Using PBEsol in VASP 6.6.1, I searched for the biaxial strain in the (100) plane that brings the in-plane stress of NbCoRuMo (Pmmm) to -2.695 GPa, within 0.300 GPa. Runs can be done at -1, -0.5, +0.5 and +1 % and at no other setting.

I began with a run at +1 % and got 2.724 GPa. At this point the result was too high. It is known that more stretching needs more tensile stress, and that told me which side to search on. The next setting was -0.5 %, with a result of -1.307 GPa. A linear estimate from the last two runs points to about -1.02 %. I used -1 %, the closest available setting, and it gave -2.664 GPa. Since this lies within the tolerance, no further runs were needed. The search took three runs in total.